# Screening films that contain arsenic for a chosen electron affinity

Here is a search problem. Which of these 13 films that contain arsenic has an electron affinity of 4.13 eV to within 0.05 eV? We answer it with VASP at the r2SCAN level, one candidate after another. Before these calculations, the crystal structures had been relaxed with LDA. We start from the band gap of the candidates, which earlier calculations provide:

<table>
<tr><th>candidate</th><th>crystal structure</th><th>film</th><th>band gap (eV)</th></tr>
<tr><td>In3As2P(010)</td><td>Imm2</td><td>19.0 Å</td><td>1.0</td></tr>
<tr><td>SrAgAs(11-20)</td><td>P6_3/mmc</td><td>8.9 Å</td><td>0.6</td></tr>
<tr><td>AlGaSbAs(11-20)</td><td>P3m1</td><td>8.3 Å</td><td>1.3</td></tr>
<tr><td>In3SbAsP(100)</td><td>Imm2</td><td>8.6 Å</td><td>1.0</td></tr>
<tr><td>GaAs(10-10)</td><td>–</td><td>10 Å, As at the surface</td><td>1.4</td></tr>
<tr><td>CuAsS(100)</td><td>Pnma</td><td>5.6 Å</td><td>0.5</td></tr>
<tr><td>GaIn2AsP2(010)</td><td>Imm2</td><td>18.3 Å</td><td>1.3</td></tr>
<tr><td>Ga2In2As3P(11-20)</td><td>R3m</td><td>4.1 Å</td><td>1.9</td></tr>
<tr><td>PdAs2(001)</td><td>Pa-3</td><td>6.0 Å</td><td>0.2</td></tr>
<tr><td>AlInAsP(11-20)</td><td>R3m</td><td>10.1 Å</td><td>1.1</td></tr>
<tr><td>Al2AsP(11-20)</td><td>P3m1</td><td>9.8 Å</td><td>2.0</td></tr>
<tr><td>In3AsP2(11-20)</td><td>P3m1</td><td>8.3 Å</td><td>1.5</td></tr>
<tr><td>AlGa4As3P2(11-20)</td><td>R3m</td><td>5.9 Å</td><td>0.5</td></tr>
</table>

To choose the next candidate, we use a trend from earlier results for films that contain arsenic: where the band gap is larger, the electron affinity is mostly smaller.

As a first try we take SrAgAs(11-20). The calculated electron affinity is 3.14 eV.

Being below the target, the result points to a smaller band gap. For PdAs2(001) (band gap 0.2 eV), the calculation gave 4.82 eV.

Since the result exceeds the target, the next candidate has a larger band gap. This is CuAsS(100) (0.5 eV), which gives 4.13 eV.

This crystal meets the target, and we have found it after three runs.